### TiN (rock salt): mean nearest-neighbour distance against biaxial strain in the (110) plane

We seek the biaxial strain in the (110) plane at which TiN (rock salt) has a mean nearest-neighbour distance of 2.1311 Å, to within 0.0020 Å. The mean nearest-neighbour distance is calculated with PBE using CP2K 2026.2. Consider only -1.5, 0, +1.5 and +3 %, since runs at any other setting are not possible here.

We begin at +3 % and obtain 2.1384 Å.

With the value too high, the next setting is chosen on the side indicated by the fact that stretching a crystal usually moves its atoms apart. This is 0 %, and the result is 2.1240 Å.

From the last two runs, a linear estimate gives +1.5 %. The run at the nearest setting, +1.5 %, yields 2.1308 Å.

This meets the target of 2.1311 Å within the tolerance. The search ends after three runs.